Task: find the pressure at which the lattice parameter c of Na6CdSn2 (C2/m) reaches 9.639 Å, within 0.060 Å. Calculations use PET-OMat-S in UPET. No settings other than 0, 2, 4 and 6 GPa can be run.

The initial calculation is made at 4 GPa and returns 8.715 Å. Status: the value is too low. It is known that pressure usually shortens the lattice parameters. Setting 0 GPa lies on the side this indicates, and its result is 9.609 Å. That meets the target of 9.639 Å within the set tolerance, so no further runs are needed.